Density across crystals of space group P-3m1: search for a target value

This search looks for a crystal with a density of 5.08 g/cm³, within 0.10 g/cm³, among 9 crystals of space group P-3m1. Each candidate in turn gets an r2SCAN+rVV10 calculation in VASP 6.6.1.

We already know the mean atomic mass of each candidate. The values follow.

| candidate | mean atomic mass (u) |
|---|---|
| AlBP2 | 24.93 |
| HfSnSe4 | 102.18 |
| TiSn2Se4S2 | 73.92 |
| InBP2 | 46.89 |
| GaBP2 | 35.62 |
| Sc4GeTe7 | 95.47 |
| CdGe2I6 | 113.23 |
| BSbAs2 | 70.60 |
| In2PN | 68.66 |

Earlier results for crystals of space group P-3m1 show that those with a higher mean atomic mass mostly have a higher density. This guides the choice of the next candidate.

The first candidate is Sc4GeTe7, with a density of 5.35 g/cm³.

Too high, so we turn to TiSn2Se4S2, whose mean atomic mass of 73.92 u is lower. It gives 5.10 g/cm³.

That identifies the crystal in question, which ends the search after two runs.